To find a crystal with an effective hole mass of 2.053 mₑ within 0.050 mₑ among 10 crystals of four elements, candidates are calculated one after another with SCAN in VASP. All structures were first relaxed with PBEsol and then used for these calculations.

Earlier calculations give the band gap of each candidate, listed in the table below.

| candidate | structure | band gap (eV) |
|---|---|---|
| YScGaN3 | P3m1 | 1.203 |
| Zn3Cd2SeS4 | R3m | 1.260 |
| ZrHf2Sn3N8 | C2/m | 0.490 |
| Mg2TiGeO6 | R3 | 3.710 |
| ZrTiPb2O6 | P4/mmm | 2.062 |
| ZrTiSn2S8 | C2/m | 0.408 |
| KCuAgI3 | Pmm2 | 1.989 |
| Al5Sb3AsP | Cm | 1.024 |
| TiSnPb2O6 | P4mm | 2.057 |
| YGa2InO6 | P-3m1 | 2.428 |

For crystals of four elements, earlier results link a larger band gap with a larger effective hole mass in most cases, which indicates where to look next. The first candidate is Zn3Cd2SeS4, with an effective hole mass of 0.426 mₑ. With the result below the target, the search moves to a larger band gap and takes YGa2InO6 (2.428 eV), which gives 2.027 mₑ. This crystal is the one sought, which ends the search after two runs.